At which strain along [111] under uniaxial stress does the uniaxial stress of Al3Rh (Cu3Au type) reach 1.905 GPa, give or take 0.300 GPa? Calculations with rev-vdW-DF2 in CP2K can answer that. Results can be obtained for -2, -1, +1 and +2 % and nothing in between.

The search opens at -1 %, with a result of -1.450 GPa. With the current value too low, we can use a simple physical fact. More stretching needs more tensile stress. Following this, the search moves to +2 % and obtains 1.905 GPa. That is within the tolerance, so the search ends here after two runs.